**The volume per atom of SiC (zinc blende) as a function of strain along [110] under uniaxial stress**

This section reports on a search for the strain along [110] under uniaxial stress at which SiC (zinc blende) attains a volume per atom of 10.409 Å³, with a tolerance of 0.008 Å³. All runs use Vashishta in LAMMPS. Runs are possible at -0.75, 0, +0.75 and +1.5 % and at no other settings.

The initial run was made at 0 % and produced 10.347 Å³. It is established that stretching a crystal usually gives it more volume. Given that the value so far is too low, the next setting to examine is +0.75 %, and its result is 10.386 Å³. A linear estimate from the last two results places the target at about +1.19 %. The run was made at +1.5 %, the closest setting available, and yielded 10.424 Å³. Between the neighbouring settings +0.75 % and +1.5 % the result passes the target of 10.409 Å³, yet neither setting lies within the tolerance. The nearest result is that of +1.5 %, namely 10.424 Å³. Interpolating linearly, the target would be reached at roughly +1.20 %.